**Matching a desired band gap within crystals that contain zinc**

Among 13 crystals that contain zinc, we seek one with a band gap of 1.31 eV to within 0.10 eV, calculating the band gap with PBEsol in ABINIT 10.8.3 for one candidate at a time.

The candidates and their known values of the mean atomic mass are given in the following table.

| candidate | structure | mean atomic mass (u) |
|---|---|---|
| TiZnO3 | R3c | 32.25 |
| ZnCdO2 | Pmc2_1 | 52.45 |
| Zn4Se3S | Pm | 66.31 |
| ZnAl2Te4 | I-4 | 89.96 |
| Zn2BeS3 | R3m | 39.33 |
| ZnCdSeS | Pmc2_1 | 72.21 |
| MnZnTe2 | P4/mmm | 93.88 |
| ZnCdSn2O6 | R3 | 51.12 |
| Zn2Al2O5 | P6_3/mmc | 29.41 |
| ZnIn2Se4 | I-4 | 87.27 |
| LaZn | CsCl type | 102.14 |
| ZnGeN2 | R-3m | 41.51 |
| ZnO | rock salt | 40.69 |

For crystals that contain zinc, earlier data suggest that the band gap is mostly smaller where the mean atomic mass is higher, which is used to direct the search.

The first candidate, LaZn, gives a band gap of 0.00 eV. Since the result lies below the target, the next candidate should have a lower mean atomic mass. The choice is Zn4Se3S (66.31 u), giving 1.37 eV. The target is reproduced within the tolerance, and this crystal is accordingly selected.